# Searching crystals of space group I4_1/amd for a chosen minimum direct gap

Candidates are calculated one after another until one has a minimum direct gap of 2.1 eV, within 0.1 eV. The pool holds 11 crystals of space group I4_1/amd. The method is r2SCAN in VASP. Each candidate has a volume per atom from earlier calculations. These values are collected in the table.

| candidate | volume per atom (Å³) |
|---|---|
| LuInN2 | 13.13 |
| LiInO2 | 10.90 |
| BaAg2O2 | 18.53 |
| ScPO4 | 10.51 |
| LiGaO2 | 8.65 |
| LiAlO2 | 7.72 |
| CaZnO2 | 11.90 |
| ZrHfO4 | 10.81 |
| AuCl | 25.73 |
| PaYO4 | 12.86 |
| LiTlO2 | 11.92 |

Among crystals of space group I4_1/amd, a larger volume per atom mostly goes with a smaller minimum direct gap. This rule comes from earlier results. It is used to pick the next candidate.

First, ZrHfO4 is calculated. It gives 4.0 eV. The value is too high. The search moves to a larger volume per atom. For BaAg2O2, with 18.53 Å³, the result is 2.2 eV. This is the crystal sought. The search stops after two runs.